We want the distance to the site's neighbours of TiB (Pnma) to be 2.4351 Å, within 0.0030 Å, and vary the share of Ti replaced by Hf to get there. The calculations use MACE-MPA-0 in MACE. Possible runs are restricted to the settings 0, 6.25, 12.5 and 25 %.

Starting at 25 %, the value comes out as 2.4672 Å.

First run: extreme setting, value too high. Only the settings on one side remain, so 6.25 % comes next. Result: 2.4274 Å.

Drawing a straight line through the last two points puts the target near 9.9 %. We run at 12.5 %, the closest setting, and get 2.4351 Å.

Since this lies within the tolerance, the setting is accepted and the search ends.

Below is the full list of runs, in the same order as they were made.

```
share replaced (%)  mean distance to neighbours (Å)
25                                           2.4672
6.25                                         2.4274
12.5                                         2.4351
```